### Search over biaxial strain in the (001) plane for a chosen volume per atom of YSe (rock salt)

The question is which biaxial strain in the (001) plane brings the volume per atom of YSe (rock salt) to 23.68 Å³, within 0.09 Å³. Each run uses PBEsol in Quantum ESPRESSO 7.5. Available settings for runs: -2, -1, 0, +1 and +2 %, and none in between.

At +1 %, the result is 23.42 Å³.

The value so far is too low. Since stretching a crystal usually gives it more volume, the next run uses +2 %, which gives 23.85 Å³.

No setting meets the target of 23.68 Å³. It lies between the results of the neighbouring settings +1 % and +2 %, but neither is within tolerance. The closest is +2 %, at 23.85 Å³. A straight line between the two results reaches the target at about +1.6 %.